Volume per atom of Mg2PbI6 (R3m) as a function of strain along [0001] under uniaxial stress

Which strain along [0001] under uniaxial stress gives Mg2PbI6 (R3m) a volume per atom of 35.410 Å³, to within 0.030 Å³? Calculations with PBE+D3(BJ) in VASP are used to find out. Consider only -2.4, -1.6, -0.8 and 0 %, since runs at any other setting are not possible here.

A first calculation at −1.6 % gives 35.613 Å³. The value so far is too high. Since stretching a crystal usually gives it more volume, the next setting is −2.4 %. It gives 35.428 Å³. Since this agrees with the target 35.410 Å³ within the tolerance, the search stops here.